The aim is to find which of 8 crystals of space group P4/mmm that contain oxygen has an effective hole mass of 0.623 mₑ, within 0.030 mₑ. The effective hole mass is calculated with PBE in SIESTA 5.4.2, one candidate at a time. Before these calculations, all structures were relaxed with r2SCAN. For each candidate, the minimum direct gap has been computed before. The following table lists these values.

\begin{tabular}{lr}
\hline
candidate & minimum direct gap (eV) \\
\hline
Ti2SnPbO6 & 1.28 \\
Ba2TiPbO6 & 1.14 \\
Ba2TaInO6 & 1.96 \\
KScHf2O6 & 2.13 \\
SrZrAl2O6 & 2.31 \\
HfSnSO2 & 0.71 \\
Sr3Hf2SnO9 & 3.26 \\
ScPb2SbO6 & 2.24 \\
\hline
\end{tabular}

Previous work on crystals of space group P4/mmm that contain oxygen indicates that a larger minimum direct gap usually accompanies a larger effective hole mass. This relation helps decide which candidate to try next.

The first calculation, for HfSnSO2, yields an effective hole mass of 0.118 mₑ.

Since the last result is too low, Ba2TaInO6 is chosen next for its larger minimum direct gap of 1.96 eV. The calculation gives 0.650 mₑ.

Its result matches the target of 0.623 mₑ within the tolerance, so the search stops after two runs with this crystal.